### BaSrTi2O6 (Fm-3m): determination of the strain along [110] under uniaxial stress that yields a specified transverse strain

For BaSrTi2O6 (Fm-3m), the strain along [110] under uniaxial stress was sought at which the transverse strain equals -0.174 % to within 0.020 %, using VASP with r2SCAN. Calculations are available only at -1, -0.5, +0.5 and +1 %.

An initial calculation at -1 % resulted in 0.231 %. As the result is too high and a crystal that is stretched in one direction usually shrinks across it, the search was moved accordingly. With -0.5 %, 0.114 % was obtained.

From a straight line through the last two points, the target is expected at approximately +0.73 %, so the nearest available setting, +0.5 %, was used next, giving -0.113 %. A straight line through the last two runs reaches the target at about +0.77 %. The nearest available setting, +1 %, gave -0.223 %. Neither +0.5 % nor +1 % gives a result within the tolerance of the target, although -0.174 % lies between the two. No further settings are available between them. The best result is -0.223 %, obtained with +1 %, and the target corresponds to about +0.78 % on a straight line between the two results.

All runs described above are listed in the following table in the order in which they were carried out.

```
strain (%)  transverse strain (%)
-1                          0.231
-0.5                        0.114
0.5                        -0.113
1                          -0.223
```